This entry records a search for the biaxial strain in the (010) plane at which Mg2CdHgTe4 (Cm) attains a mean nearest-neighbour distance of 2.817 Å to within 0.002 Å, using PET-OMat-S in UPET 0.3.1. For this question the available runs cover -1, 0, +1 and +2 % only.

A first calculation at 0 % returns 2.832 Å.

The value so far is too high, and since stretching a crystal usually moves its atoms apart, the next setting to try is -1 %, which gives 2.818 Å. This meets the target of 2.817 Å within the tolerance, and the search is complete.